Candidates: 11 silicon vacancies. Wanted: a defect formation energy of 12.33 eV, tolerance 0.50 eV. The defect formation energy is computed candidate by candidate with MACE-MPA-0 in MACE 0.3.16. The outward shift of the neighbours of each candidate is known from earlier calculations. The table below lists them.

```
candidate  crystal structure                                       defect  mean outward shift of neighbours (Å)
Si5Ge6Sn                Pmm2   Si vacancy (site 3 of 3), cell of 23 atoms                                 −0.25
SnSiO4                  Cmmm                 Si vacancy, cell of 23 atoms                                  0.20
NbSi2C3                 P3m1   Si vacancy (site 1 of 2), cell of 23 atoms                                  0.33
Si2N2O                Cmc2_1                 Si vacancy, cell of 29 atoms                                  0.14
Si4GeC3                 Amm2   Si vacancy (next to 2 C), cell of 31 atoms                                  0.10
Si9Ge3N16                 P1   Si vacancy (site 7 of 9), cell of 27 atoms                                  0.09
Si3P4                  I-43d                 Si vacancy, cell of 27 atoms                                 −0.46
Si2C                    Imm2  Si vacancy (next to 4 Si), cell of 29 atoms                                 −0.11
Si5Ge                 Cmc2_1   Si vacancy (site 2 of 5), cell of 35 atoms                                 −0.20
Si                      Cmcm   Si vacancy (site 2 of 3), cell of 35 atoms                                 −0.28
Si4GeSn3                  P2   Si vacancy (site 2 of 3), cell of 31 atoms                                 −0.33
```

Guide for this search: among silicon vacancies, those with a larger outward shift of the neighbours mostly have a higher defect formation energy. This comes from earlier results.

Starting candidate: the Si vacancy in Si3P4, with 0.15 eV. Too low. So the next pick has a larger outward shift of the neighbours. The Si vacancy in Si2N2O, with 0.14 Å, gives 12.15 eV. This is the crystal the search was for. The search ends.